At what pressure is the mean nearest-neighbour distance of TiSiO4 (F-43m) equal to 1.652 Å, within 0.001 Å? We answer with BLYP runs in SIESTA. Only the settings 0, 2, 4 and 6 GPa can be used for runs.

Start at 0 GPa: the result is 1.679 Å.

So far the result is too high, and pressure usually brings the atoms closer together. This points to 4 GPa, which gives 1.660 Å.

A linear estimate gives about 5.7 GPa. The nearest setting that can be run is 6 GPa. It gives 1.652 Å.

This matches 1.652 Å within the tolerance, which ends the search.

The runs are listed below in the order in which they were made.

| pressure (GPa) | mean nearest-neighbour distance (Å) |
|---|---|
| 0 | 1.679 |
| 4 | 1.660 |
| 6 | 1.652 |